## Finding the pressure that gives YScGaN3 (Imm2) a chosen change in volume per atom

The aim is to find the pressure at which YScGaN3 (Imm2) has a change in volume per atom of −3.0 %, to within 0.2 %. Each trial setting is calculated with PET-MAD-S 1.6+D3(BJ) using UPET 0.3.1. Runs are available at 2.5, 5, 7.5 and 10 GPa and at no other settings.

We begin at 5 GPa and obtain −2.5 %. That is above the target. To learn which way to go we need a second point, and at 7.5 GPa the result is −3.6 %. No setting reaches the target of −3.0 %. It lies between the results for the neighbouring settings 5 GPa and 7.5 GPa, but neither is within the tolerance. The closest is 5 GPa, with −2.5 %. A straight line between the two results would reach the target at about 6.1 GPa.